## Locating a target band gap among crystals of space group C2

A crystal with a band gap of 3.31 eV, within 0.10 eV, was searched for among 11 crystals of space group C2. To this end, the band gap was computed with CP2K, using PBE, for one candidate at a time.

The following table gives the known mean atomic mass for each candidate.

```
candidate,mean atomic mass (u)
Hf3Ge3N8,61.8
TiGe2O6,32.1
Li2TaNbO6,38.4
Ta3NbN4,86.5
Sc2TaNbO8,41.0
NaCrP2S7,32.9
Ga2In4As5P,83.7
LaYSi2O7,36.0
Na2TaNbO6,41.6
Cd6TeSe3S2,91.9
K2TaNbO6,44.8
```

Among crystals of space group C2, a higher mean atomic mass has been found in earlier results to go mostly with a smaller band gap, and the selection was guided accordingly.

1. A value of 3.92 eV was obtained for the first candidate, TiGe2O6.
2. As the value was too high, Sc2TaNbO8 was taken next because of its higher mean atomic mass of 41.0 u. A value of 3.26 eV was obtained.

Since this result lies within the tolerance, the search was concluded with this crystal.